The following question is considered: which of 11 crystals that contain potassium has an effective electron mass of 0.438 mₑ, within 0.010 mₑ? The effective electron mass is obtained with GLLB-SC in GPAW 26.7.0, one candidate after another. All calculations were performed on structures that had been relaxed with PBEsol beforehand. For each candidate, the minimum direct gap has already been calculated. The values are given below.

| candidate | structure | minimum direct gap (eV) |
|---|---|---|
| KAlSiO4 | P31c | 8.634 |
| K2AuAs | Cmcm | 2.358 |
| KBiS2 | R-3m | 3.155 |
| K2SeBr6 | Fm-3m | 3.179 |
| CsKAgBiBr6 | F-43m | 3.352 |
| K3NbO8 | I-42m | 5.509 |
| K3IO | Pm-3m | 4.414 |
| KInTe2 | I4/mcm | 2.083 |
| CsKICl | P4/mmm | 7.759 |
| K3Sb | P6_3/mmc | 2.446 |
| KAlSiO4 | P6_3 | 8.716 |

Earlier results for crystals that contain potassium show that those with a larger minimum direct gap mostly have a larger effective electron mass. This is used to guide the choice of candidates. The search begins with KAlSiO4 (P31c), and its effective electron mass is found to be 0.539 mₑ. To lower the result, a crystal with a smaller minimum direct gap is required, and CsKICl, with 7.759 eV, is selected. It gives 0.445 mₑ. This crystal is therefore the one that was sought, and the search ends.